We search 14 crystals that contain hafnium for a band gap of 3.291 eV, within 0.200 eV, calculating one candidate at a time with AM05 in ABINIT. The geometry comes from another method: we relax each crystal structure with PBEsol before computing anything else. The table gives the mean atomic mass of each candidate, which we know from the start:

| candidate | structure | mean atomic mass (u) |
|---|---|---|
| Hf2SiSnO8 | I-4m2 | 53 |
| HfGeO4 | Cmmm | 53 |
| ZrHfC2 | R-3m | 73 |
| HfTiPb2O6 | R3m | 74 |
| ZrHfSi2O8 | I-4m2 | 38 |
| HfBr2 | fluorite | 113 |
| ZrHf2SiO8 | I-4m2 | 50 |
| Ba2ZrHfO6 | Fm-3m | 64 |
| HfH2 | I4/mmm | 60 |
| HfTiO4 | I4_1/amd | 48 |
| HfO2 | P4_2/nmc | 70 |
| HfCl2 | fluorite | 83 |
| Zr2HfO6 | I4/mmm | 51 |
| HfSi4C5 | I-4m2 | 35 |

If we look at earlier results for crystals that contain hafnium, a higher mean atomic mass mostly comes with a smaller band gap. We choose the next candidate with that in mind. We start with HfTiPb2O6, and its band gap comes out at 2.596 eV. The result is below the target, so we go for a lower mean atomic mass. With Ba2ZrHfO6, at 64 u, we get 3.343 eV. This crystal fits 3.291 eV, and the search ends here after two runs.